In this example, runs with Tersoff in LAMMPS are made at different settings of biaxial strain in the (001) plane until the in-plane stress of SiGe3 (P-4m2) lies within 0.50 GPa of 4.31 GPa. Only the settings -3, -1.5, +1.5 and +3 % can be computed.

A first calculation at +1.5 % gives 2.20 GPa.

Result so far: too low. Physical basis for the next step: more stretching needs more tensile stress. Next setting: +3 %, giving 4.18 GPa. The target is reached within the tolerance after two runs, and the search ends here.